We want the Drude plasma energy of NbB2 (P6/mmm) to be 8.41 eV, give or take 0.02 eV. The setting we change is the strain along [11-20] under uniaxial stress. Each run is a PBEsol calculation in VASP. Keep the available settings in mind. They are -2, -1, 0, +1 and +2 %, and nothing in between.

At 0 %, the first run gives 8.50 eV. Too high. We do not yet know which way the setting should move. A second run at +2 % gives 8.31 eV. A straight line through the last two points meets the target at roughly +0.9 %. So we try +1 % next. The result is 8.41 eV. Good, that is within the tolerance. No more runs are needed.